A target effective electron mass among crystals that contain scandium

This search goes through 11 crystals that contain scandium one at a time, calculating the effective electron mass with r2SCAN in GPAW, until one reaches 0.32 mₑ within 0.02 mₑ.

Previous calculations provide the band gap for every candidate, listed below.

| candidate | band gap (eV) |
|---|---|
| YSc2In2N5 (C2/m) | 1.826 |
| KScHf2O6 (Pmm2) | 4.211 |
| ScAl3N4 (P3m1) | 3.443 |
| YSc4Al2N7 (Cm) | 0.859 |
| ScAgO2 (R-3m) | 2.504 |
| Sc3AlIn3N7 (Cm) | 1.722 |
| Mg2ScNbO6 (P4/mmm) | 1.808 |
| Sc5InN6 (P2/m) | 0.939 |
| LaLuScAlO6 (R3) | 4.426 |
| Sc5InN6 (Cmmm) | 0.741 |
| ScAlAs2 (P3m1) | 1.865 |

Going by earlier results for crystals that contain scandium, candidates with a larger band gap should mostly have a larger effective electron mass, so the choice is made on that basis. We began with ScAl3N4, which gives 0.93 mₑ. That is too high, so next is a crystal with a smaller band gap: Sc5InN6 (Cmmm), at 0.741 eV. It gives 0.31 mₑ. This crystal matches the target of 0.32 mₑ, and the search stops.